### Looking among crystals of space group R-3 that contain oxygen for one with a given maximum zone-centre phonon frequency without LO shift

Among 11 crystals of space group R-3 that contain oxygen, I looked for one with a maximum zone-centre phonon frequency without LO shift of 814 cm⁻¹ (within 4 cm⁻¹), calculating the candidates one after another with rigid-ion Morse in LAMMPS. For each candidate, the bulk modulus is known from previous calculations and is shown below.

\begin{tabular}{lr}
\hline
candidate & bulk modulus (GPa) \\
\hline
MgTiO3 & 164.68 \\
ZrNiO3 & 161.67 \\
ZnSiO3 & 199.25 \\
SiSn3O8 & 248.48 \\
ZrZnO3 & 148.19 \\
ZnSnO3 & 148.82 \\
CaZrO3 & 142.21 \\
Li8GeO6 & 143.31 \\
MgGeO3 & 187.98 \\
MgSnO3 & 150.06 \\
ZrCoO3 & 143.00 \\
\hline
\end{tabular}

Earlier results for crystals of space group R-3 that contain oxygen show that those with a higher bulk modulus mostly have a higher maximum zone-centre phonon frequency without LO shift, which helps guide the choice of the next candidate. ZnSiO3 was calculated first and gives a maximum zone-centre phonon frequency without LO shift of 922 cm⁻¹. As the result lies above the target, the search continues with CaZrO3, where the bulk modulus is lower at 142.21 GPa, and obtains 760 cm⁻¹. Following a linear estimate based on the last two results, a bulk modulus near 161.22 GPa should hit the target. Among the candidates left, ZrNiO3 (161.67 GPa) is nearest and gives 789 cm⁻¹. From a straight line through the last two points, the target should lie at a bulk modulus of around 178.45 GPa. MgGeO3, at 187.98 GPa, is the closest of those left and gives 864 cm⁻¹. The last two results, joined by a straight line, suggest a bulk modulus of about 170.44 GPa. That makes MgTiO3 the next choice, with 164.68 GPa, and it returns 797 cm⁻¹. Going by the results so far and the rule that guided the search, the crystal we want should have a bulk modulus somewhere between 164.68 GPa and 187.98 GPa, but none of the candidates still untried falls in that range. The closest result came from MgTiO3, at 797 cm⁻¹, so this is where the search ends after five runs.